The task is to find the strain along [0001] under uniaxial stress that brings the band gap of Zn2SeS (P3m1) to 2.460 eV, within 0.006 eV, with HSE06@PBE calculations in GPAW 26.7.0. All structures used here had previously been relaxed with PBEsol. Runs could be performed at -1, -0.5, 0, +0.5 and +1 % and at no other settings.

The search starts at 0 %, which gives 2.496 eV.

The value is too high, but one run cannot show the direction. A second run at -1 % gives 2.557 eV.

A straight line through the last two runs reaches the target at about +0.59 %. The nearest available setting, +0.5 %, gives 2.463 eV.

The search thus ends after three runs, the target of 2.460 eV being met within the tolerance.